## Which share of S replaced by Se brings the formation energy of AlInS3 (R32) to a set value?

We look for the share of S replaced by Se that brings the formation energy of AlInS3 (R32) to -0.823 eV/atom, with a tolerance of 0.010 eV/atom. Each run uses PBEsol in GPAW. You can run the calculation only at 0, 16.7, 50, 83.3 and 100 %.

At 100 %, the first calculation yields -0.625 eV/atom. The first value is too high, and the setting behind it already lies at the edge of the range. The remaining candidates all lie on one side, and 50 % comes next. It yields -0.719 eV/atom. The value moved toward the target but did not reach it. You continue to 16.7 % and get -0.782 eV/atom. The direction is right and the step too small. A run at 0 %, further on, gives -0.829 eV/atom. This lies within the tolerance, so the search stops. Between the runs, the value would hit exactly -0.823 eV/atom near 2.1 %.